**Determination of the biaxial strain in its plane that yields a target ionisation energy in GaTe (single layer)**

Using VASP 6.6.1 at the HSE06 level, we search for the biaxial strain in its plane at which the ionisation energy of GaTe (single layer) equals 5.644 eV within 0.006 eV. The crystal structures entering these calculations had been optimized with PBEsol. Runs could be performed exclusively at 0, +0.75, +1.5 and +3 %, and no intermediate settings were considered.

An initial calculation at +3 % yields 5.591 eV. A result that is too low at the outermost setting leaves only one direction open. The subsequent run therefore used +1.5 %, for which the value was 5.647 eV. This value lies within the tolerance, and the search therefore ends after two runs. From the interpolated results, exactly 5.644 eV corresponds to a setting of about +1.580 %.